# Finding the biaxial strain in the (110) plane that gives Ti2N (rutile) a chosen mean nearest-neighbour distance

I looked for the biaxial strain in the (110) plane at which the mean nearest-neighbour distance of Ti2N (rutile) reaches 2.015 Å, within 0.002 Å, by calculating it with HSE06 in the unnamed plane-wave code. Only -3, -2, -1 and 0 % can be used as settings.

A first run at -1 % results in 2.043 Å.

I found the value to be too high. As stretching a crystal usually moves its atoms apart, the next setting to try was -3 %, and it gave 2.014 Å.

This is within the tolerance of the target, so I stopped the search here.